This section determines the strain along [11-20] under uniaxial stress at which the volume per atom of YSc2In2N5 (R3m) reaches 12.446 Å³, within 0.007 Å³. The answer is obtained from PBEsol calculations in VASP. The available runs are restricted to the settings -0.75, 0, +0.75 and +1.5 %.

The first run, at 0 %, gives 12.349 Å³. It is known that stretching a crystal usually gives it more volume. With the present value too low, the appropriate next setting is +0.75 %, and it gives 12.398 Å³. Drawing a straight line through the two most recent results gives about +1.48 % for the target. The run at +1.5 %, the nearest available setting, gives 12.447 Å³. The result agrees with the target of 12.446 Å³ within the tolerance, so no further run is needed.